### Finding a crystal with a chosen maximum zone-centre phonon frequency without LO shift among crystals of three elements

We calculate the maximum zone-centre phonon frequency without LO shift of 16 crystals of three elements one by one with PBEsol in VASP until one reaches 590.85 cm⁻¹ within 30.00 cm⁻¹. For each candidate, the mean nearest-neighbour distance is already known from earlier calculations:

```
candidate          mean nearest-neighbour distance (Å)
BaCd2As2 (P-3m1)                                 2.843
GeSn3Se4 (R3m)                                   2.791
Li2WO4 (spinel)                                  1.890
Li2CdPb (Heusler)                                2.917
LiZnAl (P4mm)                                    2.737
HfSi4C5 (I-4)                                    1.915
In3AgO2 (R-3m)                                   2.133
Sr2HfO4 (I4/mmm)                                 2.149
FeSeS (Pmn2_1)                                   2.246
Y4As2Se3 (P-6m2)                                 2.803
BaPtSb (P-6m2)                                   2.940
LiGaO2 (I4_1/amd)                                1.970
TaNbAs2 (Imm2)                                   2.599
Hf2TiO6 (Immm)                                   2.112
ScInN2 (P4/nmm)                                  2.231
Ge2PbTe3 (P-3m1)                                 3.009
```

Earlier results for crystals of three elements show that those with a larger mean nearest-neighbour distance mostly have a lower maximum zone-centre phonon frequency without LO shift. This guides the choice of candidates. We begin with FeSeS, which gives 411.71 cm⁻¹. Since the result is too low, the next candidate has a smaller mean nearest-neighbour distance. We choose LiGaO2 (1.970 Å) and obtain 573.21 cm⁻¹. The value lies within the tolerance, so this is the crystal in question and no further candidates need checking.